### Finding a crystal with a set density among crystals of space group I4/mmm

Aim: among 13 crystals of space group I4/mmm, find one with a density of 6.8 g/cm³ (tolerance 0.3 g/cm³). Each candidate is calculated in turn with r2SCAN, using the unnamed plane-wave code. Known mean atomic mass for all candidates:

```
candidate      mean atomic mass (u)
W2Mo3                         131.1
ZrRu2Si2                       69.9
Ti3Ag                          62.9
Na2Ga3                         51.0
LiAu2Sb2                      128.9
V7Ru                           57.2
HfTaGe                        144.0
Ba2Tl2CuO6                     76.6
CuPt2                         151.2
Zr3CN2                         52.3
BaZn2P2                        66.0
Ti2NbCN2                       38.1
SrCaTi4Pb2O12                  46.3
```

Within crystals of space group I4/mmm, earlier results suggest that a higher mean atomic mass mostly means a higher density. Candidates picked with that in mind. First candidate: V7Ru, density 7.2 g/cm³. Too high, so next a crystal with a lower mean atomic mass: Na2Ga3 (mean atomic mass 51.0 u), which gives 3.7 g/cm³. Since the last result is too low, tried Zr3CN2 (a higher mean atomic mass, 52.3 u) and got 7.0 g/cm³. This is the crystal sought (target 6.8 g/cm³). Search stopped after three runs.